# Searching crystals of three elements for a chosen maximum zone-centre phonon frequency without LO shift

We search 13 crystals of three elements for a maximum zone-centre phonon frequency without LO shift of 1053 cm⁻¹, within 30 cm⁻¹. Candidates are calculated one by one with LDA in SIESTA.

The mean nearest-neighbour distance of every candidate is known from earlier calculations. The table lists them.

| candidate | structure | mean nearest-neighbour distance (Å) |
|---|---|---|
| SrTiO3 | I4/mcm | 2.0724 |
| NaTaO2 | P6_3/mmc | 2.1632 |
| Hf2In2O7 | C2/m | 1.9773 |
| WMo3Te8 | Pmm2 | 2.7158 |
| ZrWC2 | P4/mmm | 2.2167 |
| ZnHgSe2 | R3m | 2.4905 |
| Al2SbP | R3m | 2.4385 |
| NaCuS | P4/nmm | 2.5246 |
| Fe2CoPd | P4/mmm | 2.5335 |
| CaCd3O4 | Pm-3m | 2.3316 |
| InCuTe2 | I-42d | 2.6131 |
| WMoO6 | P4mm | 1.8182 |
| MgZnO2 | R3m | 1.9524 |

For crystals of three elements, earlier results show that a larger mean nearest-neighbour distance mostly goes with a lower maximum zone-centre phonon frequency without LO shift. This guides the choice.

The first calculation, for NaTaO2, gives a maximum zone-centre phonon frequency without LO shift of 685 cm⁻¹. The value is too low. Next comes WMoO6, whose mean nearest-neighbour distance is smaller, at 1.8182 Å. It gives 1040 cm⁻¹. The target was 1053 cm⁻¹, and this crystal meets it. We stop after two runs.